Calculations with PBE in Quantum ESPRESSO 7.5 are used to find which of 11 crystals that contain silver has an effective electron mass of 0.306 mₑ. Candidates are taken one by one, and a deviation of up to 0.050 mₑ is accepted. For each candidate, the band gap is already known from previous calculations. The table lists these values.

| candidate | structure | band gap (eV) |
|---|---|---|
| AlGaAg2Te4 | I-4 | 0.554 |
| Ag2SiF6 | Fm-3m | 2.400 |
| AgBF4 | Cmcm | 3.130 |
| NaAgCl2 | P3m1 | 1.973 |
| Na6CuAgO4 | R-3 | 1.528 |
| AlAgTeSe | Cc | 1.005 |
| K3AgSe2O8 | P-3m1 | 2.171 |
| Ti2AgSbO6 | R3 | 2.198 |
| AlAgO2 | R3m | 1.048 |
| LiAgF2 | P4/mmm | 0.368 |
| Ta4AgBiO12 | P-1 | 2.579 |

For crystals that contain silver, earlier results show that the effective electron mass is mostly larger where the band gap is larger. This helps in choosing which candidate to try.

1. The first candidate is Ag2SiF6. Its effective electron mass comes out as 0.508 mₑ.
2. The result is above the target. A crystal with a smaller band gap is next, Ti2AgSbO6 at 2.198 eV, and it gives 1.316 mₑ.
3. This is against the rule of thumb: Ti2AgSbO6 lies further from the target. Other factors besides the band gap matter. The search continues. Since the value is too high, AlAgO2 is chosen next for its smaller band gap, 1.048 eV. It gives 0.312 mₑ.

The result meets the target value 0.306 mₑ. This crystal is the one sought, found after three runs.